## Lattice parameter b of Sr2CaF6 (Immm) as a function of pressure

Target for Sr2CaF6 (Immm): lattice parameter b of 5.4092 Å, tolerance 0.0100 Å. The setting varied is pressure. Calculations use PBEsol in Quantum ESPRESSO. Only 0, 5, 10 and 15 GPa are open for calculation.

The starting run, at 0 GPa, yields 5.6568 Å. Current result: too high. Because pressure usually shortens the lattice parameters, 10 GPa is the setting to try next. The run gives 5.4733 Å. A straight line through the last two runs reaches the target near 13.5 GPa. Nearest available setting 15 GPa gives 5.4071 Å. That meets the target of 5.4092 Å within tolerance. Search closed after three runs.

The table gives all runs described here, in chronological order.

\begin{tabular}{lr}
\hline
pressure (GPa) & b (Å) \\
\hline
0 & 5.6568 \\
10 & 5.4733 \\
15 & 5.4071 \\
\hline
\end{tabular}